Minimum optical phonon frequency across crystals of space group C2: locating a wanted value

This search goes through 14 crystals of space group C2 to find one whose minimum optical phonon frequency is 214.3 cm⁻¹, within 6.0 cm⁻¹. Candidates are run one at a time with PET-MAD-S 1.6 in UPET 0.3.1. We start from the bulk modulus of the candidates, taken from earlier calculations and collected in the table below.

```
candidate,bulk modulus (GPa)
ZnGa4CdSe8,39
Nb4AsP3,168
Mg10InTl,40
Si2Ge3SnN8,213
Cd2Sn2AsP3,59
In2Ag2SeS3,50
In2Cu2Se3S,61
Si5Ge2C3,140
Si8Ge7C,89
Cd2Si2Sb3P,54
ZnAlInTe2S2,38
Al2Cu2TeS3,73
TaNb2CN2,266
Ta2Nb2AsP3,168
```

In earlier results for crystals of space group C2, the minimum optical phonon frequency has mostly been higher where the bulk modulus is higher, so the bulk modulus serves as a guide for picking candidates. We start with ZnGa4CdSe8, which gives 43.3 cm⁻¹. The target lies above this result, so the search continues with TaNb2CN2, which has a higher bulk modulus of 266 GPa. It yields 215.9 cm⁻¹. Its result is within the tolerance, so the search stops here with this crystal as the answer.